This section determines the biaxial strain in the (100) plane at which the density of Ti8N5 (P-4m2) reaches 5.03 g/cm³, within 0.01 g/cm³. The question is answered by calculations with r2SCAN in VASP. For this purpose, computations are limited to the values -1.5, -0.75, 0, +0.75 and +1.5 %.

An initial calculation at 0 % yields 4.99 g/cm³.

The result so far is too low. The relation that stretching a crystal usually lowers its density determines the side on which the search continues, and the calculation at -0.75 % yields 5.03 g/cm³. This agrees with the target within the tolerance, so no further calculation is required.